The question is which of 8 crystals of space group Cmmm has a Debye temperature of 341.6 K, within 10.0 K. The Debye temperature is calculated with PBEsol in Quantum ESPRESSO, for one candidate at a time. The table below lists the mean nearest-neighbour distance of each candidate. These values come from earlier calculations.

```json
[
  {"candidate": "TaAl", "mean nearest-neighbour distance (Å)": 2.7986},
  {"candidate": "HfSiGe2O8", "mean nearest-neighbour distance (Å)": 1.8615},
  {"candidate": "Al3Pt5", "mean nearest-neighbour distance (Å)": 2.5968},
  {"candidate": "SiGeSn2O8", "mean nearest-neighbour distance (Å)": 1.8642},
  {"candidate": "NbAl", "mean nearest-neighbour distance (Å)": 2.7989},
  {"candidate": "ScZrCo4Si4", "mean nearest-neighbour distance (Å)": 2.3488},
  {"candidate": "SrCaCu4Si4", "mean nearest-neighbour distance (Å)": 2.5300},
  {"candidate": "VAl", "mean nearest-neighbour distance (Å)": 2.6272}
]
```

Among crystals of space group Cmmm, the mean nearest-neighbour distance and the Debye temperature mostly move in opposite directions. So a larger mean nearest-neighbour distance points to a lower Debye temperature. This guides the next choice.

The search starts with HfSiGe2O8. It gives 685.7 K.

The result is too high. The next candidate is TaAl, with a larger mean nearest-neighbour distance of 2.7986 Å. It gives 337.5 K.

This crystal is the one sought. The search took two runs.